**Identification of a crystal with a specified band gap among crystals of four elements**

The search concerns which of 10 crystals of four elements has a band gap of 3.1 eV to within 0.1 eV. Candidates are evaluated one by one using HSE03 in VASP. All calculations were carried out on structures previously relaxed with PBEsol.

The mean atomic mass of each candidate, known beforehand, is listed below.

\begin{tabular}{lr}
\hline
candidate & mean atomic mass (u) \\
\hline
LaCuSeO (P4/nmm) & 74.4 \\
Al8Sb4AsP3 (R3m) & 54.4 \\
Rb4CuIrC4 (P-3m1) & 64.6 \\
Cs2NaAlH6 (Fm-3m) & 32.2 \\
ZnGaInSe4 (I-4) & 80.8 \\
Mg2CrSO8 (Amm2) & 21.7 \\
Rb2GaAuCl6 (Fm-3m) & 65.0 \\
In3SbAsP (P3m1) & 95.4 \\
AlInSbAs (P3m1) & 84.6 \\
Ba2TaBiO6 (R-3) & 76.1 \\
\hline
\end{tabular}

In previous results for crystals of four elements, the mean atomic mass and the band gap tend to move in opposite directions, so a higher mean atomic mass is taken to indicate a smaller band gap when candidates are selected. For Rb4CuIrC4, chosen as the starting candidate, the band gap is found to be 1.1 eV. As the result is too low, Mg2CrSO8 is calculated next, its mean atomic mass of 21.7 u being lower. It yields 3.5 eV. A straight line through the last two results places the target at a mean atomic mass of about 28.8 u. Of the remaining candidates, Cs2NaAlH6 (32.2 u) lies closest and gives 3.1 eV. With this value, the target of 3.1 eV is reached, and this crystal was taken as the answer after three runs.